### Mean nearest-neighbour distance of AlInAs2 (P-4m2) as a function of biaxial strain in the (001) plane

The question addressed here is at which biaxial strain in the (001) plane the mean nearest-neighbour distance of AlInAs2 (P-4m2) comes to 2.480 Å, allowing a deviation of 0.002 Å. Calculations with LDA, run in CP2K, are used to answer it. Calculations in this data set can be run only at -2.4, -1.2, 0, +1.2 and +2.4 %, and no intermediate settings are available.

The search begins at 0 %, where the result is 2.491 Å.

The value so far was too high, and since stretching a crystal usually moves its atoms apart, the search moved to −1.2 %, which gave 2.481 Å. As this lies within the tolerance of the target, the search ended at this point.